The task: among 11 crystals that contain carbon, find one with a density of 9.7 g/cm³, give or take 0.3 g/cm³. Each candidate is calculated separately with r2SCAN, using VASP.

The candidates and their known mean atomic mass are as follows.

```
candidate     structure  mean atomic mass (u)
HgSnCO              R3m                 86.83
TaVC               P3m1                 81.30
HfTi2MoC4          C2/m                 52.28
SnC5               P3m1                 29.79
Si5SnC2              Cm                 35.39
HfNbMo2C2          P3m1                 81.22
WSiC2              P3m1                 58.99
TiAl3C3        P6_3/mmc                 23.55
Hf3VWC5             R3m                 83.03
Zn3SiGe2C3S3       P31m                 41.81
Hf4Ta2CN5         P-3m1                 96.49
```

To choose the next candidate, we use a trend from earlier results for crystals that contain carbon: where the mean atomic mass is higher, the density is mostly higher too.

First up is TaVC, with a result of 10.9 g/cm³.

That's above the target. Next is HfNbMo2C2, whose mean atomic mass is lower at 81.22 u, and it gives 9.8 g/cm³.

So this crystal is the one we were looking for.